Identifying a crystal with a specified transverse speed of sound among crystals that contain palladium

The aim is to find which of 10 crystals that contain palladium has a transverse speed of sound of 2.177 km/s, within 0.020 km/s. The transverse speed of sound is calculated for one candidate at a time with EAM in LAMMPS 22 Jul 2025.

Known values of mean atomic mass for each candidate are given in the table.

| candidate | structure | mean atomic mass (u) |
|---|---|---|
| CoNi2Pd | P-6m2 | 70.7 |
| Fe3Co3Ni3PdPt2 | Pm | 84.7 |
| CoNiPdPt | Pm | 104.8 |
| AgAu3Pd4 | C2/m | 140.6 |
| Fe2PdPt | Pmmm | 103.3 |
| Fe2CoNi2Pd3 | Amm2 | 75.9 |
| Co2Ni2PdPt3 | Amm2 | 115.9 |
| CoCuAu2Pd2 | Pm | 121.5 |
| AuPd4 | R-3m | 124.5 |
| AgAuPd2 | Pmm2 | 129.4 |

The choice was guided by earlier results for crystals that contain palladium, in which a higher mean atomic mass mostly comes with a lower transverse speed of sound.

For the first candidate, CoCuAu2Pd2, the result is 1.774 km/s. Since the value is too low, the next candidate should have a lower mean atomic mass. Fe3Co3Ni3PdPt2 (84.7 u) is chosen and gives 2.040 km/s. The result is too low, so a crystal with a lower mean atomic mass is chosen next: CoNi2Pd, with 70.7 u. It gives 2.357 km/s. From the last two results, a linear estimate gives roughly 78.6 u for the mean atomic mass. The candidate left that comes nearest is Fe2CoNi2Pd3 (75.9 u). It gives 2.249 km/s. Based on the results and the rule used to guide the search, the crystal sought should have a mean atomic mass between 75.9 u and 84.7 u. None of the remaining candidates falls within these limits, so the search was stopped. The nearest value came from Fe2CoNi2Pd3 (2.249 km/s).